Target: an effective electron mass of 0.479 mₑ, within 0.020 mₑ, among 11 crystals that contain phosphorus. Each candidate is calculated in turn with r2SCAN in VASP. The crystal structures had been relaxed with PBEsol before these calculations.

Below are the candidates with their band gap, obtained in earlier calculations.

| candidate | band gap (eV) |
|---|---|
| Al2GaSb2P (Cm) | 1.027 |
| LiZnPTeSe3 (P1) | 1.404 |
| Al5InP6 (P3m1) | 1.681 |
| GaBP2 (P-4m2) | 0.585 |
| AlGaSbP (R3m) | 0.647 |
| LuPO4 (I4_1/amd) | 6.807 |
| AlPO4 (P3_121) | 6.337 |
| Al4As3P (R3m) | 1.728 |
| Na9Sb2P (Immm) | 1.154 |
| Al5Sb2As2P (Cm) | 1.274 |
| CrPO5 (P4/n) | 1.584 |

As earlier results for crystals that contain phosphorus show, a larger band gap usually means a larger effective electron mass. Candidates are chosen with this in mind.

A first calculation for Al4As3P returns 0.320 mₑ. Next, AlPO4, picked for its larger band gap of 6.337 eV because the last value was too low. It returns 0.499 mₑ. That matches the target of 0.479 mₑ, and the search ends after two runs.